Target: an elastic constant C33 of 82 GPa, within 20 GPa, among 12 crystals of three elements. Each candidate is calculated in turn with MACE-MPA-0 in MACE 0.3.16. For each candidate, the volume per atom is already known from earlier calculations:

```
candidate          volume per atom (Å³)
AlPSe4 (I-4)                      28.08
Mg6CdO7 (R-3m)                    10.19
Hf5CN4 (I4/m)                     11.75
TiAl6Co (P-6m2)                   15.49
As2SeO2 (I4/mmm)                  14.80
Ta2VN3 (P-62m)                    10.75
Ga4InP5 (I-4)                     22.01
Ti2Al3Co (P4mm)                   14.81
ZrCr4N5 (R-3m)                     9.45
Cr3Fe3Ge2 (P-6m2)                 11.75
GdTlHg (P6_3/mmc)                 26.23
Ta2WN3 (P-6)                      10.82
```

As earlier results for crystals of three elements show, a larger volume per atom usually means a lower elastic constant C33. Candidates are chosen with this in mind. First up is Cr3Fe3Ge2, at 241 GPa. With the result too high, the search moves to TiAl6Co, whose volume per atom is 15.49 Å³, a larger value. It yields 226 GPa. That is too high, so a crystal with a larger volume per atom is next: Ga4InP5, with a volume per atom of 22.01 Å³. It gives 122 GPa. A straight line through the last two results puts the target at a volume per atom of about 24.52 Å³. Of the remaining candidates, GdTlHg comes nearest (26.23 Å³), and it gives 69 GPa. This is the crystal the search was looking for, so it ends here.